At what strain along [010] under uniaxial stress does the uniaxial stress of TaCrS4 (Cmmm) come to -2.310 GPa, within a tolerance of 0.200 GPa? Calculations with MACE-MPA-0 in MACE are used to find out. Calculations for this entry are available only at -1.5, -0.75, +0.75 and +1.5 %.

The first run, at +0.75 %, gives 0.972 GPa.

So far the result is too high. It is known that more stretching needs more tensile stress, so -1.5 % is the natural next step, and it gives -2.237 GPa.

This meets the target of -2.310 GPa within the tolerance, and the search is complete.